### Matching a required basal-plane phonon-limited resistivity at 300 K among crystals of space group P4/mmm

Task: find which of 11 crystals of space group P4/mmm has a basal-plane phonon-limited resistivity at 300 K of 5.2 μΩ cm, within 0.7 μΩ cm. Basal-plane phonon-limited resistivity at 300 K is calculated one candidate at a time with PBEsol in the unnamed plane-wave code. The table lists the Drude plasma energy of every candidate, taken from earlier calculations.

```
candidate  Drude plasma energy (eV)
TiAlW2                         4.99
In2Ag                          7.35
Ti3Ru2W                        5.80
Al2NiPt                        6.97
AgAu2Sn                        6.97
CuPt                           6.76
Al2PtMo                        4.69
TaWGe4                         4.06
Al5Ag                          9.69
TaMo2                          7.37
Ta3Mo                          8.19
```

In earlier results for crystals of space group P4/mmm, the Drude plasma energy and the basal-plane phonon-limited resistivity at 300 K mostly move in opposite directions. A candidate with a higher Drude plasma energy is therefore expected to have a lower basal-plane phonon-limited resistivity at 300 K.

The first candidate is Al2NiPt, with a basal-plane phonon-limited resistivity at 300 K of 12.2 μΩ cm.

Ta3Mo follows, chosen for its higher Drude plasma energy of 8.19 eV. Result: 11.6 μΩ cm.

To bring the value down, Al5Ag (Drude plasma energy 9.69 eV, so higher) is tried: 4.0 μΩ cm.

Search closed without a match after three runs. The results so far and the search rule indicate that the wanted crystal should have a Drude plasma energy between 8.19 eV and 9.69 eV. None of the untried candidates falls in that interval. Closest result: Al5Ag, at 4.0 μΩ cm.